Adjusting share of Ti replaced by Zr to reach a given lattice parameter b in Ti4Al3Ga (Pmmm)

Goal: a lattice parameter b of 5.7646 Å for Ti4Al3Ga (Pmmm), within 0.0200 Å, set by share of Ti replaced by Zr. All runs are PBE calculations in VASP 6.6.1. Calculations can be set up at 0, 25, 50, 75 and 100 % and at no other settings.

The first run, at 50 %, gives 5.8330 Å.

This is too high, and one run does not show which direction lowers it. A second run at 75 % gives 5.9922 Å.

Wrong direction. A run at 25 %, on the other side, gives 5.7512 Å.

The target is met within the tolerance, which ends the search.